I wanted to know at which biaxial strain in the (100) plane the mean nearest-neighbour distance of BiO2 (C2/c) reaches 2.122 Å, within 0.001 Å. I answered this with calculations using PBEsol in VASP 6.6.1. Only the settings -3, -1.5, 0, +1.5 and +3 % are open to calculation here.

At −3 %, the first run gives 2.115 Å. So far the value is too low. Since stretching a crystal usually moves its atoms apart, I moved to −1.5 %, which gives 2.116 Å. That was the right direction, but not far enough. The next run, at 0 %, gives 2.118 Å. A straight line through the last two runs reaches the target at about +3.0 %. The nearest setting available is +3 %, which gives 2.127 Å. Taking the last two runs and joining them by a straight line gives about +1.3 % for the target. Running +1.5 %, the closest available, gives 2.122 Å. This is within the tolerance, so I ended the search here.